How a crystal with a target formation energy is picked out from crystals that contain sulfur

The task is to find which of 8 crystals that contain sulfur has a formation energy of -0.3910 eV/atom, within 0.0300 eV/atom. For this, the formation energy of one candidate after another is calculated with LDA, using CP2K.

The mean nearest-neighbour distance of each candidate is known from earlier calculations and is listed in the following table.

```
candidate    structure  mean nearest-neighbour distance (Å)
CrMoS4           P-6m2                                2.323
InAgTeS     I2_12_12_1                                2.560
Sn4TeSeS6          R3m                                2.596
Sn6Te3Se2S        C2/m                                2.957
In4Se3S             Cm                                2.584
Cd4Se3S             Cm                                2.566
ZrTiS4          P2_1/m                                2.447
Zn4Te3S             Cm                                2.459
```

For crystals that contain sulfur, the mean nearest-neighbour distance and the formation energy have mostly risen together in earlier results: a larger mean nearest-neighbour distance went with a higher formation energy. The next candidate is chosen on this basis. The first candidate is CrMoS4, for which a formation energy of -1.0080 eV/atom is obtained. The result lies below the target. For this reason In4Se3S is taken next, as its mean nearest-neighbour distance is larger (2.584 Å). A value of -0.5276 eV/atom is obtained. From the last two results, a straight line suggests a mean nearest-neighbour distance of about 2.658 Å. The candidate closest to this is Sn4TeSeS6, with 2.596 Å, and a value of -0.4014 eV/atom is found. This result lies within the tolerance, and the search among the crystals is stopped here after three runs.